This search examines 9 crystals that contain zinc for a refractive index of 2.265, with a tolerance of 0.010. Each candidate is calculated individually with HLE16, using VASP. Structural relaxation was carried out beforehand with a different method, r2SCAN.

For each candidate, the band gap is available from earlier calculations. The values are as follows.

\begin{tabular}{lrr}
\hline
candidate & structure & band gap (eV) \\
\hline
Mg3ZnS4 & P-43m & 4.5 \\
Ca2ZnWO6 & I4/m & 3.2 \\
Mg3ZnTe4 & P-43m & 2.8 \\
ZnTe & zinc blende & 2.1 \\
ZnSe & zinc blende & 2.6 \\
Zn3CdSeS3 & P3m1 & 2.8 \\
Zn3HgSeS3 & P3m1 & 2.1 \\
Ba2ZnWO6 & Fm-3m & 3.0 \\
Sr2ZnWO6 & I4/m & 3.2 \\
\hline
\end{tabular}

Since earlier results for crystals that contain zinc show a lower refractive index mostly where the band gap is larger, the candidates are chosen with this in view.

ZnTe is calculated first. Its refractive index is 2.525. This is too high, so a crystal with a larger band gap is taken next. The choice is Sr2ZnWO6, with a band gap of 3.2 eV, and it gives 2.025. As the result falls short of the target, the next candidate should have a smaller band gap. ZnSe, at 2.6 eV, is chosen and yields 2.264. Accordingly, this is the crystal sought, and the search is concluded.